Our aim is to find the pressure at which Cu2O (Pn-3m) has a minimum direct gap of 1.20 eV, within 0.01 eV. To this end we carry out a series of G0W0@PBE calculations in VASP. All crystal structures had first been relaxed with r2SCAN, and the calculations were then carried out on those structures. We should keep in mind that runs are possible only at 0, 2, 4 and 6 GPa.

The search opens with a run at 0 GPa, which gives 1.33 eV.

The first run was made at one end of the range of settings, and its value came out too high. Only settings on one side of it are left to try, so we turn next to 4 GPa, which gives 1.20 eV.

Since this is within the tolerance of the target, the search ends at this point.